In this example we want to find the biaxial strain in the (100) plane at which the strain normal to the plane of W2MoSi6 (C222) comes to 0.7 %, within 0.1 %. We answer this with calculations using PET-OMat-S in UPET 0.3.1. Only -2.4, -1.2, +1.2 and +2.4 % are available as settings for the runs, and any answer must be chosen from among them.

To get started, we calculate at -2.4 % and obtain 1.5 %.

Since the result so far is too high and since a crystal that is stretched in a plane usually gets thinner across it, the sensible next step is +1.2 %. Running it gives -0.7 %.

A straight line through the last two runs reaches the target at about -1.1 %. The nearest setting available is -1.2 %, and it gives 0.7 %.

The result lies within the tolerance, which means the search is finished. Reaching 0.7 % took three runs.